Using RPBE in GPAW 26.7.0, we determine at which pressure the band gap of AlGaIn2S6 (P-6m2) comes to 0.49 eV, within 0.01 eV. Before these calculations, the structures had been relaxed with another method, r2SCAN. Keep in mind that runs exist only for 0, 0.5, 1, 1.5 and 2 GPa, so the answer must be one of these settings.

The search starts at 0 GPa, and the value there is 0.43 eV. Run one used an extreme setting and fell short of the target. With only one direction left to try, 1 GPa came next and gave 0.49 eV. The value is within the tolerance, which completes the search after two runs.